For HfTiPb2O6 (Fm-3m), I searched for the biaxial strain in the (001) plane that gives a minimum direct gap of 2.37 eV, within 0.01 eV. The runs used PBEsol in VASP. The runs are limited to 0, +0.75, +1.5 and +2.25 %.

At +2.25 %, the first result is 2.18 eV. My first run sat at the very end of the available settings. Its value came out too low. So the search can only move in one direction. I ran +0.75 % next. The result is 2.37 eV. This one is within the tolerance. The search is finished.